Which of these 11 films with (100) faces has an ionisation energy of 6.111 eV, within 0.090 eV? We find out by running LDA in SIESTA on one candidate at a time. The structures we start from come out of an earlier relaxation with PBEsol, not with the method used here. The table below collects the band gap of each candidate, as earlier calculations give it.

| candidate | crystal structure | film | band gap (eV) |
|---|---|---|---|
| Ga2AsCl(100) | Pmn2_1 | 6.0 Å | 0.7 |
| ZnGeN2(100) | Pna2_1 | 5.4 Å | 1.6 |
| Zr3Se2O4(100) | – | 8 Å, Se at the surface | 1.8 |
| InAlN2(100) | Pna2_1 | 5.7 Å | 1.4 |
| Mg3Zn2O5(100) | C2/m | 17.3 Å | 0.3 |
| LiNiO2(100) | C2/m | 4.7 Å | 0.2 |
| Ga2SeS(100) | Pmn2_1 | 5.6 Å | 0.3 |
| LiGaS2(100) | Pmn2_1 | 13.3 Å | 2.2 |
| Mg5TeS4(100) | I-4m2 | 4.1 Å | 1.3 |
| MgCdF4(100) | Cmmm | 10.4 Å | 3.0 |
| Li3SbO4(100) | I4/mmm | 10.4 Å | 1.6 |

Here the band gap helps us. For films with (100) faces, earlier results show that a larger band gap mostly means a higher ionisation energy, so we pick candidates accordingly.

1. First up is Mg5TeS4(100). It comes out at 4.569 eV.
2. Too low. We move to a larger band gap and take LiGaS2(100), whose band gap is 2.2 eV. It gives 6.103 eV.

Here we find it: this is the crystal we are after.